This search asks which strain along [001] under uniaxial stress gives Zr2Hf3TiN6 (C2/m) a density of 10.319 g/cm³, to within 0.008 g/cm³. Each step is a PET-OMAD-S calculation in UPET 0.3.1. Only the settings 0, +1.2, +2.4 and +3.6 % are available for calculation.

We start at 0 % and obtain 10.471 g/cm³. The current value is too high. It is known that stretching a crystal usually lowers its density, so the search shifts to +2.4 % and finds 10.365 g/cm³. A linear estimate places the target around +3.4 %. We take the nearest setting, +3.6 %, and obtain 10.314 g/cm³. The value of 10.314 g/cm³ at +3.6 % meets the target, so we stop here, after three runs.

The table that follows brings the runs together in the order in which we performed them.

| strain (%) | density (g/cm³) |
|---|---|
| 0 | 10.471 |
| 2.4 | 10.365 |
| 3.6 | 10.314 |